The aim is to find, among 8 films with (010) faces that contain selenium, one with an ionisation energy of 6.7 eV, within a tolerance of 0.1 eV. The calculations use PBE0@PBE in GPAW and are done one candidate at a time. All crystal structures were first relaxed with r2SCAN, and the calculations were then done on those structures.

We already have the band gap of every candidate from earlier calculations. These values are:

| candidate | crystal structure | film | band gap (eV) |
|---|---|---|---|
| TlAgSe(010) | Pnma | 11.5 Å | 2.22 |
| Mg3SnPb2Se6(010) | C2/m | 18.5 Å | 1.49 |
| Al2Se3(010) | Cc | 6.7 Å | 3.69 |
| Pb3Se2S(010) | Immm | 6.0 Å | 2.68 |
| Lu2Se3(010) | Immm | 11.0 Å | 3.16 |
| Ge6TeSe5(010) | Cm | 17.8 Å | 1.58 |
| Zn2BeSeS2(010) | Imm2 | 11.1 Å | 4.42 |
| ZnCd2Te2Se(010) | Imm2 | 8.8 Å | 2.58 |

For films with (010) faces that contain selenium, earlier results suggest that a larger band gap usually comes with a higher ionisation energy, and the search follows this. The first candidate is ZnCd2Te2Se(010), whose ionisation energy comes out at 6.1 eV. Since the value falls short of the target, Lu2Se3(010) was taken next because of its larger band gap of 3.16 eV. The result is 6.5 eV. The last two results, joined by a straight line, suggest a band gap of about 3.45 eV. Among those left, Al2Se3(010) (3.69 eV) is closest. The result is 6.8 eV. This crystal meets the target of 6.7 eV, and the search stops after three runs.